For SiGeO4 (Cmmm), which biaxial strain in the (001) plane gives a minimum direct gap of 2.91 eV, to within 0.03 eV? Calculations with PBEsol, run in GPAW 26.7.0, will tell us. The runs are restricted to -2, -1, 0, +1 and +2 %, and no other settings can be used.

The first calculation is made at -2 % and gives 3.18 eV. At the extreme setting the value is too high. With no setting further out to try, the search has to continue on the opposite side, and 0 % is the next candidate. Its result is 2.90 eV. That is within the tolerance, so 0 % is the answer, with a value of 2.90 eV. If we interpolate between the runs, exactly 2.91 eV corresponds to about -0.07 %.